We want to find the shear strain between [11-20] and [1-100] at which LaScAl2O6 (P-3m1) has a band gap of 4.90 eV, give or take 0.01 eV. To get there we run HSE06 calculations in VASP 6.6.1. One thing to keep in mind is that the structures were relaxed with r2SCAN before these calculations were done. The settings we can run are 0, +1.12, +2.25 and +3.38 %, and those are the only ones available to us.

First we try 0 %. The result is 4.99 eV. Since the first run sat at one end of the range and its value was already too high, there is only one direction left to go. So we move to +1.12 %, which gives 4.94 eV. From the last two runs, a linear estimate says about +2.0 %. We go to +2.25 %, as close as we can get, and the result is 4.90 eV. Close enough, so no further runs are needed.